To determine the pressure at which SiH9C3Cl (P2_1/m) attains a lattice parameter a of 6.06 Å, within 0.01 Å, a series of PET-OMat-S+D3(BJ) calculations was carried out in UPET 0.3.1. Calculations are available only at 0, 0.5, 1 and 1.5 GPa, so the search is confined to these settings.

Starting at 0 GPa, the calculation gives 6.18 Å.

Because pressure usually shortens the lattice parameters, a result that is too high points to the side of the range where 0.5 GPa lies, and the run at that setting gave 6.06 Å. This lies within the tolerance, and the search ended there.